**Crystals of space group R3 that contain tellurium screened by density of states near the Fermi level**

Goal: a density of states near the Fermi level of 0.50 states/eV per atom, with a tolerance of 0.01 states/eV per atom. Candidates: 8 crystals of space group R3 that contain tellurium. Method: PBEsol in VASP 6.6.1, one crystal per run.

Candidates with their known mean atomic mass:

```
candidate    mean atomic mass (u)
Li2V2Te3O3                     55
Li2Nb2Te3O3                    63
Li2WGeTe6                     104
Cr2AlCuTe6                     96
Li2WSnTe6                     108
TiNiBi2Te6                    129
Li2Sb2Te3O3                    69
Li2Ta2Te3O3                    81
```

Earlier results for crystals of space group R3 that contain tellurium show that a higher mean atomic mass mostly goes with a higher density of states near the Fermi level. This guides the choice.

Li2WGeTe6 comes first, with a density of states near the Fermi level of 0.62 states/eV per atom. Above target, so Li2Ta2Te3O3 is chosen for its lower mean atomic mass of 81 u. It yields 0.44 states/eV per atom. Joining the last two results by a straight line points to a mean atomic mass of roughly 89 u. Cr2AlCuTe6 lies nearest with 96 u and yields 0.50 states/eV per atom. With this result, the crystal sought is identified.